The Young's modulus of 12 crystals that contain phosphorus is calculated one by one with r2SCAN (VASP) until one reaches 131 GPa within 3 GPa. From earlier calculations, formation energy is already available for each candidate:

```
candidate     structure  formation energy (eV/atom)
Al3GaAs3P           R3m                       -0.61
HgP4             P2_1/c                        0.02
AlP         zinc blende                       -0.75
Ga2InAs2P          Imm2                       -0.44
GaIn2P3            P3m1                       -0.38
AlInP2            P-4m2                       -0.54
In3AsP2            Imm2                       -0.37
Al4GaAs3P2        I-4m2                       -0.62
GaIn2As2P         I-4m2                       -0.39
GaIn2Bi2P         I-4m2                       -0.10
Ga4AsP3           I-42m                       -0.50
In2AsP           P4/mmm                       -0.11
```

Among crystals that contain phosphorus, those with a higher formation energy have mostly had a lower Young's modulus in earlier results, so the search uses formation energy as a guide. The first candidate, GaIn2Bi2P, gives 60 GPa. To bring the result up, AlP is calculated next, with a lower formation energy of -0.75 eV/atom. It gives 131 GPa. That meets the target of 131 GPa, so this crystal is the one looked for. Stopped after two runs.